# Finding the biaxial strain in the (110) plane that gives AlBN2 (P-4m2) the mean nearest-neighbour distance we want

We run Quantum ESPRESSO with PBEsol on AlBN2 (P-4m2) and change the biaxial strain in the (110) plane until the mean nearest-neighbour distance lands on 1.699 Å, within 0.001 Å. We can only run calculations at -2, -1, 0, +1 and +2 %, so those are the settings we have to work with.

Our first try is at 0 %, and it comes out at 1.693 Å. Right now we are too low. Here the physics helps: stretching a crystal usually moves its atoms apart. That points us to +2 %, which gives 1.704 Å. Fitting a straight line to the last two results, we land at roughly +1.1 %. The closest setting is +1 %, and there we get 1.699 Å. We are within the tolerance now, so we can stop. In total it takes three runs.